A target density among crystals that contain titanium

Which of 15 crystals that contain titanium has a density of 6.894 g/cm³, within 0.200 g/cm³? To find out, we calculate the density with PET-OMat-S in UPET for one candidate after another.

The mean atomic mass of each candidate is already known and is listed below.

```
candidate	mean atomic mass (u)
TiNbO4 (P-4m2)	34.1
Ti4AlCdC2 (P-6m2)	44.4
ZrHf2Ti2N5 (Imm2)	61.4
ZrHf4TiN6 (C2/m)	78.1
Ti4Co5Ni (P4/mmm)	54.5
SrTiO3 (P4mm)	36.7
TiTaC2 (Fd-3m)	63.2
ZrTiNb2Si4 (Pmm2)	54.7
Ti2NiSi (I-4m2)	45.6
HfTiC (Cmmm)	79.5
Ti2AlCu (P4mm)	46.6
BaTiS3 (P6_3/mmc)	56.3
Ti2Mo2CN (I-4m2)	52.3
YHfTi2 (Pmm2)	90.8
Ti3Ga2Pt3B (Amm2)	97.7
```

In earlier results for crystals that contain titanium, the density was mostly higher when the mean atomic mass was higher. The next candidate is chosen with this in mind.

The first candidate is Ti3Ga2Pt3B, whose density comes out at 11.056 g/cm³. The value is too high, which points to a lower mean atomic mass. The next choice, TiTaC2 at 63.2 u, yields 9.768 g/cm³. The result lies above the target, so the search moves to a lower mean atomic mass. Ti4AlCdC2, at 44.4 u, gives 5.049 g/cm³. A straight line through the last two results puts the target at a mean atomic mass of about 51.8 u. Of the remaining candidates, Ti2Mo2CN comes nearest (52.3 u), and it gives 6.802 g/cm³. So this is the crystal that was looked for, and no further candidates need to be checked.